Calculations with PBE+D3(BJ) in SIESTA are run on one candidate at a time to find which of 10 crystals that contain carbon has a minimum direct gap of 2.372 eV, within 0.080 eV.

Earlier calculations supply the volume per atom of the candidates, and the table below gathers these values.

```
candidate          volume per atom (Å³)
SnC (zinc blende)                  16.5
Al4C3 (R-3m)                       11.5
SiSnC2 (P6_3mc)                    13.3
SiPbC2 (P3m1)                      14.3
SiC (wurtzite)                     10.4
Na2Zn2SeC (P4mm)                   16.7
SiSnC2 (P3m1)                      13.3
Al2CS (P3m1)                       15.4
SiC (P3m1)                         10.4
Si3PbC4 (Pmm2)                     12.1
```

Since earlier results for crystals that contain carbon show that those with a larger volume per atom mostly have a smaller minimum direct gap, the volume per atom served as a guide in choosing the next candidate. Calculating SnC first yields a minimum direct gap of 0.785 eV. That result is too low, so the next candidate is a crystal with a smaller volume per atom: SiSnC2 (P6_3mc), whose volume per atom is 13.3 Å³. It gives 2.411 eV. This crystal is the one that was looked for, and the search stopped here.